## Finding a crystal with a set effective hole mass among crystals of space group R-3m

Aim: among 12 crystals of space group R-3m, find one with an effective hole mass of 0.39 mₑ (tolerance 0.07 mₑ). Each candidate is calculated in turn with PBEsol, using VASP.

Previously calculated band gap per candidate:

| candidate | band gap (eV) |
|---|---|
| Cs3RbO2 | 0.70 |
| CdPb3Se2S2 | 0.42 |
| KNa4AgSb2 | 0.55 |
| LiSbS2 | 0.86 |
| ZrGe5N8 | 0.83 |
| Zr2HfGeO8 | 2.21 |
| CsBiF4 | 4.60 |
| Na4HgP2 | 0.92 |
| SrSnF4 | 3.41 |
| Y2ScInN4 | 0.75 |
| Ca2PCl | 1.33 |
| Ca2AsCl | 1.21 |

Earlier results for crystals of space group R-3m show that those with a larger band gap mostly have a larger effective hole mass. Used this to choose the next candidate.

1. Began with Cs3RbO2 and got 2.15 mₑ.
2. Going to a smaller band gap because the value is too high: CdPb3Se2S2, band gap 0.42 eV, result 0.28 mₑ.
3. From a linear estimate the target should lie at a band gap of about 0.44 eV. The nearest candidate still untried is KNa4AgSb2, at 0.55 eV, which gives 0.36 mₑ.

This is the crystal sought (target 0.39 mₑ). Search stopped after three runs.